Finding the strain along [1-100] under uniaxial stress that gives Te (P3_121) the volume per atom I want

The aim is to locate the strain along [1-100] under uniaxial stress for which the volume per atom of Te (P3_121) comes to 30.29 Å³ within 0.03 Å³, using PBEsol+D4 in the unnamed plane-wave code. Runs are only possible at -4.5, -3, -1.5 and 0 %, so the answer has to come from one of those settings.

A first calculation at -3 % comes out at 30.45 Å³.

At this point the result is too high. We know that stretching a crystal usually gives it more volume, so the search moves to -4.5 %, and that run gives 30.28 Å³. That falls within the tolerance, so no further runs are needed.